For AlGaBN3 (P3m1), the pressure giving a lattice parameter c of 7.2262 Å (within 0.0040 Å) is determined by a series of PBEsol runs in the unnamed plane-wave code. No settings other than 0, 2.5, 5, 7.5 and 10 GPa were considered in the runs.

The search is started at 2.5 GPa, which gives 7.2825 Å. The result is too high, and pressure usually shortens the lattice parameters. The next setting is therefore 5 GPa, for which 7.2633 Å is obtained. The target is estimated at about 9.8 GPa by a straight line through the last two points. A run at 10 GPa, the nearest available setting, gives 7.2275 Å. With this, the tolerance is satisfied. In total, three runs were made.